Which of the 16 crystals that contain phosphorus has a band gap of 1.58 eV, within 0.04 eV? We calculate the band gap of one candidate after another with HSE06@PBE in GPAW. The calculations use crystal structures that had already been relaxed with another method, LDA. Each candidate's mean atomic mass is known already. These values are listed below.

```json
[
  {"candidate": "Al2GaP3", "structure": "P3m1", "mean atomic mass (u)": 36.1},
  {"candidate": "AlGa2In3P6", "structure": "Cm", "mean atomic mass (u)": 58.1},
  {"candidate": "AlGaIn2As2P2", "structure": "Pmm2", "mean atomic mass (u)": 67.3},
  {"candidate": "IrPS", "structure": "Pmn2_1", "mean atomic mass (u)": 85.1},
  {"candidate": "NaAg2PS4", "structure": "P-42_1m", "mean atomic mass (u)": 49.7},
  {"candidate": "Ga2BP3", "structure": "Cc", "mean atomic mass (u)": 40.5},
  {"candidate": "Al2In2As3P", "structure": "Pm", "mean atomic mass (u)": 67.4},
  {"candidate": "GaP", "structure": "zinc blende", "mean atomic mass (u)": 50.3},
  {"candidate": "CsGe3P3", "structure": "Pmc2_1", "mean atomic mass (u)": 63.4},
  {"candidate": "InP", "structure": "zinc blende", "mean atomic mass (u)": 72.9},
  {"candidate": "Ga4Sb2PN", "structure": "I-4", "mean atomic mass (u)": 70.9},
  {"candidate": "GaIn7As2P6", "structure": "Pm", "mean atomic mass (u)": 75.6},
  {"candidate": "Ca4P2O", "structure": "I4/mmm", "mean atomic mass (u)": 34.0},
  {"candidate": "Ga2InP3", "structure": "Cc", "mean atomic mass (u)": 57.9},
  {"candidate": "B2PN", "structure": "Cm", "mean atomic mass (u)": 16.7},
  {"candidate": "YAlGa2P4", "structure": "Pm", "mean atomic mass (u)": 47.4}
]
```

To decide which candidate to try, we rely on earlier results for crystals that contain phosphorus, in which those with a higher mean atomic mass mostly have a smaller band gap. Beginning with GaP, we find a band gap of 2.21 eV. Since the result is above the target, we turn to a crystal with a higher mean atomic mass, namely GaIn7As2P6 (75.6 u). It gives 1.30 eV. A straight line through the last two results puts the target at a mean atomic mass of about 67.8 u. Of the candidates left, Al2In2As3P comes nearest with 67.4 u, and it gives 1.57 eV. This crystal satisfies the target of 1.58 eV, which ends the search.